**Share of Si replaced by Ge as a route to a target volume per atom in SiO2 (P6_3/mmc)**

At which share of Si replaced by Ge does the volume per atom of SiO2 (P6_3/mmc) reach 18.202 Å³, within 0.200 Å³? Calculations with PBE in Quantum ESPRESSO answer this. Only 0, 25, 50, 75 and 100 % are possible as settings for the runs.

At 100 %, the first value is 21.382 Å³. An end setting was tried first, and the value it gave lies above the target. The remaining candidates are therefore all on one side. 75 % is next and yields 20.286 Å³. A linear estimate from the last two runs points to about 27 %. The closest setting on offer is 25 %. It gives 18.264 Å³. That lies within the tolerance around the target of 18.202 Å³. The search stops here.